The goal is the biaxial strain in the (001) plane at which Sr2SnO4 (I4/mmm) has an in-plane stress of 3.5 GPa, to within 0.4 GPa. Each run uses r2SCAN in VASP 6.6.1. Only -2, -1, +1 and +2 % are open to calculation.

At +1 %, the result is 2.2 GPa.

Current value: too low. Because more stretching needs more tensile stress, we move to +2 %. Result: 4.2 GPa.

No setting meets the target of 3.5 GPa. The neighbouring settings +1 % and +2 % bracket it, but neither result is within the tolerance. The closer one is +2 %, with 4.2 GPa. A straight line between the two results reaches 3.5 GPa at about +1.6 %.